Finding the biaxial strain in the (001) plane that gives AlGaIn4As6 (Cm) a chosen strain normal to the plane

Which biaxial strain in the (001) plane gives AlGaIn4As6 (Cm) a strain normal to the plane of 1.1 %, within 0.1 %? Calculations with PET-MAD-S 1.6+D3(BJ), carried out in UPET 0.3.1, settle this. Calculations are available only at -1.6, -0.8, +0.8 and +1.6 %.

The first setting tried is +0.8 %. It gives -0.5 %. Because a crystal that is stretched in a plane usually gets thinner across it, the search can respond to a value that is too low in a definite way. It continues with -0.8 %. That run gives 0.6 %. Drawing a straight line through the two latest points places the target near -1.53 %. The run is made at -1.6 %, the nearest available setting, and gives 1.1 %. This result is within the tolerance. No further run is needed.